Finding the biaxial strain in its plane that gives VTe2 (single layer) a target mean nearest-neighbour distance

The task is to find the biaxial strain in its plane that gives VTe2 (single layer) a mean nearest-neighbour distance of 2.6588 Å, to within 0.0009 Å. The runs use LDA in Quantum ESPRESSO. Calculations are available only at the following settings: 0, +1, +2 and +3 %.

The first run, at 0 %, gives 2.6472 Å. The value so far is too low. Since stretching a crystal usually moves its atoms apart, the next run moves to +1 %, which gives 2.6528 Å. From the last two runs, a linear estimate gives about +2.1 %. The closest available setting, +2 %, yields 2.6585 Å. That falls within the tolerance, which ends the search. It took three runs in total.